Among 10 crystals that contain potassium, I want one whose band gap is 0.507 eV, within 0.100 eV. I run SCAN in GPAW, one candidate after another. Earlier calculations give the mean nearest-neighbour distance of each candidate:

| candidate | structure | mean nearest-neighbour distance (Å) |
|---|---|---|
| KNbO3 | R3m | 2.045 |
| K3Li | Fm-3m | 4.198 |
| KZnP | P-6m2 | 2.705 |
| KSr2AsI2 | P-6m2 | 3.308 |
| KNa2Bi | Heusler | 3.399 |
| KPbCl3 | cubic perovskite | 3.040 |
| KNa2Sb | Heusler | 3.331 |
| KAu5 | P6/mmm | 2.871 |
| KZnAs | P-6m2 | 2.788 |
| K3SF | Pm-3m | 2.701 |

Previous results for crystals that contain potassium link mean nearest-neighbour distance and band gap. Those with a larger mean nearest-neighbour distance mostly have a smaller band gap, and I choose on that basis. Starting with K3Li: 0.000 eV. Too low a result was obtained, and the next candidate, KNa2Bi, was picked for its smaller mean nearest-neighbour distance of 3.399 Å. Its result is 0.370 eV. A linear estimate gives a mean nearest-neighbour distance of about 3.103 Å. Among the remaining candidates, KPbCl3 is closest with 3.040 Å. It gives 2.257 eV. Linear estimate: the target lies near a mean nearest-neighbour distance of 3.373 Å. The closest remaining candidate is KNa2Sb (3.331 Å), which gives 1.352 eV. I found no match. From the results so far and the rule behind the search, the crystal I want should have a mean nearest-neighbour distance between 3.331 Å and 3.399 Å, but none of the untried candidates falls in that range. The closest was KNa2Bi, at 0.370 eV.